The question is at which share of Al replaced by In the volume per atom of Al2Ga2Sb3As (R3m) reaches 29.828 Å³, within 0.100 Å³. Calculations with r2SCAN in the unnamed plane-wave code answer it. Calculations are available only at 0, 16.7, 66.7, 83.3 and 100 %, so the answer must be chosen from these settings.

In the first run, at 16.7 %, the value obtained is 27.922 Å³.

The result lies below the target, but one run cannot tell which way the setting should move. A run at 83.3 % gives 29.814 Å³. The result is within the tolerance, which ends the search after two runs.